This entry searches 12 crystals of space group R-3m for an effective electron mass of 0.29 mₑ, allowing a deviation of 0.02 mₑ. Each candidate is calculated separately with PBE in SIESTA.

Previous calculations have established the band gap of all candidates. The values are collected in the table that follows.

\begin{tabular}{lr}
\hline
candidate & band gap (eV) \\
\hline
KYF4 & 7.1 \\
RbYF4 & 7.0 \\
Na2Sn2O3 & 1.6 \\
YCuO2 & 2.6 \\
ZrGe5N8 & 0.3 \\
NaYF4 & 6.8 \\
Zr4HfO10 & 3.3 \\
BaHgSe2 & 1.7 \\
MgCN2 & 3.6 \\
CsYF4 & 6.9 \\
Ca2SbF & 0.9 \\
K4HgP2 & 1.1 \\
\hline
\end{tabular}

Within crystals of space group R-3m, earlier calculations show that a larger effective electron mass mostly accompanies a larger band gap. Candidates are chosen with this in mind.

The first calculation concerns RbYF4, and the result is 0.52 mₑ.

Being too high, this result points to a crystal with a smaller band gap. The choice falls on MgCN2 (3.6 eV), which yields 0.92 mₑ.

The calculation for MgCN2 does not follow the rule of thumb, as the result moves away from the target. Other factors besides the band gap are evidently involved, and further candidates are considered. As the result exceeds the target, the next candidate should have a smaller band gap. ZrGe5N8, with 0.3 eV, gives 0.10 mₑ.

According to a linear estimate, a band gap of approximately 1.1 eV should meet the target. The nearest of the remaining crystals is K4HgP2, whose band gap is 1.1 eV, and the calculation gives 0.28 mₑ.

This crystal therefore meets the requirement, and the search ends.